Screening crystals of space group R3 for a target band gap

Which of the 9 crystals of space group R3 reaches a band gap of 3.15 eV, within 0.10 eV? We answer this by calculating candidates one at a time with PBEsol in GPAW.

For each candidate, the formation energy is known from previous calculations, as listed below.

```
candidate	formation energy (eV/atom)
Sr3Ga3Si2GeH3	-0.473
NaFeAs2O6	-1.266
ScAl3O6	-3.163
Cd2GePbO6	-1.214
TiFeRuBiO6	-1.558
TiIn3O6	-1.923
GaAu4Pb	-0.025
AlFe2SbO6	-1.603
In4AgAu3	-0.171
```

Among crystals of space group R3, a higher formation energy has mostly gone together with a smaller band gap in earlier results. That trend helps decide which candidate to try next.

The first candidate is TiFeRuBiO6, and its band gap comes out as 0.00 eV. The target lies higher, so we went to a crystal with a lower formation energy: ScAl3O6, at -3.163 eV/atom, which gives 5.15 eV. That is too high, so the next candidate should have a higher formation energy. We chose TiIn3O6, whose formation energy is -1.923 eV/atom, and it gives 0.00 eV. The search has ended without a match. Taken together, the results so far and the rule that guided the search place the wanted crystal at formation energy between -3.163 eV/atom and -1.923 eV/atom, but none of the untried candidates falls in that range. The nearest result came from ScAl3O6, at 5.15 eV.